Consider 9 lead-doped crystals. Using PBEsol in CP2K 2026.2, we calculate the substitution energy candidate by candidate until one reaches 0.850 eV within 0.100 eV. Earlier calculations give the distance to the site's neighbours of each candidate, as listed in the table below.

```
candidate   crystal structure                                                                defect  mean distance to neighbours (Å)
SrF2                   I4/mmm  Pb-doped, −2.25% biaxial strain in the (001) plane, cell of 24 atoms                           2.5328
Ba4Bi3                  I-43d                                            Pb-doped, cell of 28 atoms                           3.8023
AlNi2AuSb2                R3m                                            Pb-doped, cell of 24 atoms                           2.6348
CaSb2                    Cmcm                                            Pb-doped, cell of 24 atoms                           3.2279
GaInTe2                I4/mcm                                            Pb-doped, cell of 32 atoms                           3.4927
Ba2NaLiH6               Fm-3m                                            Pb-doped, cell of 40 atoms                           2.2659
AlBSb2                    R3m                                            Pb-doped, cell of 28 atoms                           2.8543
InMo3Te3               P6_3/m                                            Pb-doped, cell of 28 atoms                           3.5029
SnSe                rock salt                                            Pb-doped, cell of 32 atoms                           3.0459
```

For lead-doped crystals, earlier results indicate that distance to the site's neighbours and substitution energy mostly run against each other. A larger distance to the site's neighbours tends to mean a smaller value of substitution energy, and we let this steer the search.

The search opens with Pb-doped InMo3Te3, whose substitution energy is 0.454 eV. Since the result is too low, we choose Pb-doped GaInTe2, whose distance to the site's neighbours of 3.4927 Å is smaller. The calculation gives 0.095 eV. With Pb-doped GaInTe2 the value moved the wrong way, which shows that the distance to the site's neighbours is not the only thing that matters. We carry on. We are below the target and therefore move to a smaller distance to the site's neighbours. For Pb-doped CaSb2, at 3.2279 Å, we find 0.325 eV. A straight line through the last two results puts the target at a distance to the site's neighbours of about 2.6235 Å. Of the candidates left, Pb-doped AlNi2AuSb2 comes nearest with 2.6348 Å, and it gives 0.845 eV. The result meets the condition, so this is the crystal sought, found after four runs.